**Searching among crystals of space group R-3m for a crystal with a given minimum direct gap**

Problem: which of 14 crystals of space group R-3m has a minimum direct gap of 2.00 eV, within 0.10 eV? I calculate the minimum direct gap with GLLB-SC in GPAW 26.7.0, one candidate at a time. I took the crystal structures from earlier relaxations with PBEsol. Below is the mean atomic mass of every candidate, known before the search.

```
candidate,mean atomic mass (u)
Ba2SO,80.7
Sr2AsBr,82.5
Ba2PI,108.1
SnPbTe2,145.3
HgPtF6,63.7
GaCuO2,41.3
BaSnTe2,127.8
AgBiS2,95.2
BaZnF4,46.5
TiCdN2,47.1
LiYSe2,63.4
NaYSe2,67.5
PtGeF6,47.7
Li4NCl,12.9
```

Earlier results for crystals of space group R-3m show that those with a higher mean atomic mass mostly have a smaller minimum direct gap. I use this to choose the next candidate.

My first choice is HgPtF6, which gives 3.69 eV. The result is above the target. Next I try AgBiS2, whose mean atomic mass is higher (95.2 u), and obtain 1.95 eV. The result is within the tolerance, so this is the crystal I wanted.